The task is to find the pressure at which TiReSe4 (P-6m2) has a mean nearest-neighbour distance of 2.529 Å. A result within 0.001 Å counts. We use PBE+D3(BJ) in VASP. Our choice is limited to 0, 0.5, 1, 1.5 and 2 GPa. Any other setting is outside what we can compute.

We start at 0 GPa. The result is 2.534 Å.

So far the value is too high. Since pressure usually brings the atoms closer together, the search moves to 1 GPa. That run gives 2.529 Å.

This is within the tolerance, and the search ends. In total we made two runs.